This search uses PBEsol in VASP to find out at which biaxial strain in the (0001) plane the volume per atom of CoNi2Si6 (P-3m1) comes to 12.727 Å³, within 0.040 Å³. Runs can be done only at -4.5, -3, -1.5 and 0 %, and at no other settings.

Run one is at −1.5 % and comes out at 12.463 Å³. The value so far is too low. Since stretching a crystal usually gives it more volume, the next run uses 0 %, which gives 12.725 Å³. That falls within tolerance, which finishes the search in two runs.